Among 13 crystals that contain calcium, we seek one with a density of 2.35 g/cm³ within 0.20 g/cm³. The density is calculated for one candidate at a time with MS2 in GPAW. The candidates and their known mean atomic mass are listed as follows.

| candidate | mean atomic mass (u) |
|---|---|
| CsCaF3 (cubic perovskite) | 46 |
| Ca3SiO (Pm-3m) | 33 |
| CaSnSe2 (P4/mmm) | 79 |
| CaHfN2 (P4/nmm) | 62 |
| Ca3GeO (Pm-3m) | 42 |
| CaP6 (Pm-3m) | 32 |
| CaC6 (Pm-3m) | 16 |
| Ca3SnO (Pm-3m) | 51 |
| CaHfO3 (cubic perovskite) | 53 |
| CaB6 (Pm-3m) | 15 |
| CaTiO3 (cubic perovskite) | 27 |
| Ca3PbO (Pm-3m) | 69 |
| KCaF3 (cubic perovskite) | 27 |

Within crystals that contain calcium, a higher mean atomic mass has mostly been found together with a higher density in previous results, and this observation informs which candidate is examined next.

The initial candidate, Ca3SiO, returns a density of 2.62 g/cm³. The value lies above the target. The next candidate, CaTiO3, has a lower mean atomic mass of 27 u and gives 3.91 g/cm³. The result for CaTiO3 moved away from the target, contrary to the rule of thumb, indicating that the mean atomic mass is not the only factor. The search continues. With the result too high, CaB6 is selected for its lower mean atomic mass (15 u). Its calculated value is 2.47 g/cm³. With this result, the desired crystal has been found after three runs in total.